## Reaching a chosen isotopically pure lattice thermal conductivity at 300 K in SiC (zinc blende) by adjusting the pressure

Using Quantum ESPRESSO at the PBEsol level, we search for the pressure that brings the isotopically pure lattice thermal conductivity at 300 K of SiC (zinc blende) to 684.89 W/(m K) within 7.00 W/(m K). Within this study, simulations are restricted to 0, 3, 6 and 9 GPa.

The first run, at 0 GPa, gives 541.15 W/(m K).

Starting from the outermost setting produced a result that was too low. This leaves one side of the range, and 3 GPa is tried next, giving 587.36 W/(m K).

A straight line through the last two runs reaches the target near 9.3 GPa. The nearest available setting, 9 GPa, gives 682.38 W/(m K).

After three runs, 9 GPa is found to give 682.38 W/(m K), which meets the target of 684.89 W/(m K).